Strain along [001] under uniaxial stress needed for the target volume per atom of Ti2TaNbSi8 (Cm)

This report tracks a search for the strain along [001] under uniaxial stress that brings the volume per atom of Ti2TaNbSi8 (Cm) to 14.333 Å³ within 0.008 Å³, using PBEsol in VASP. Runs are possible only at -1, -0.5, 0, +0.5 and +1 %.

At 0 %, the first run gives 14.252 Å³. So far the result is too low, and stretching a crystal usually gives it more volume. The search therefore moves to +0.5 %, giving 14.293 Å³. A straight line through the last two results meets the target at about +0.99 %, so we run at the nearest available setting, +1 %, and get 14.334 Å³. That lies within tolerance of the target of 14.333 Å³. The search ends after three runs.